MnS2 (Pnnm): finding the strain along [100] under uniaxial stress that gives the wanted transverse strain

We calculate the transverse strain of MnS2 (Pnnm) with PBEsol in GPAW at several values of the strain along [100] under uniaxial stress, and stop when it reaches −0.384 % within 0.040 %. We restrict the search to -1.5, -0.75, +0.75 and +1.5 %, since the setup allows runs at these settings only.

We start at −0.75 % and get 0.204 %. The last run leaves the value too high. It is known that a crystal that is stretched in one direction usually shrinks across it. Accordingly, the next run takes +0.75 %, giving −0.192 %.

The last two runs define a straight line that meets the target at roughly +1.48 %. We take +1.5 %, the nearest available setting, and obtain −0.380 %. This is within the tolerance, so the search ends.